**Finding the pressure at which LiZnN (half-Heusler) reaches a target minimum optical phonon frequency**

To find the pressure at which the minimum optical phonon frequency of LiZnN (half-Heusler) is 386.00 cm⁻¹, within 3.00 cm⁻¹, I ran a series of calculations with PET-MAD-S 1.6 in UPET 0.3.1. Runs are possible only at 0, 5, 10 and 15 GPa, so that is the set of settings to choose from.

My starting point was 0 GPa, and the result there was 342.57 cm⁻¹. Since the starting run sat at the extreme end of the range and its result was already too low, the search could only move the other way. I tried 5 GPa next and got 366.30 cm⁻¹. A straight line through the last two runs reaches the target at about 9.2 GPa, and the nearest setting available is 10 GPa, which gave 388.02 cm⁻¹. Since this lies within the tolerance, the search was complete after three runs.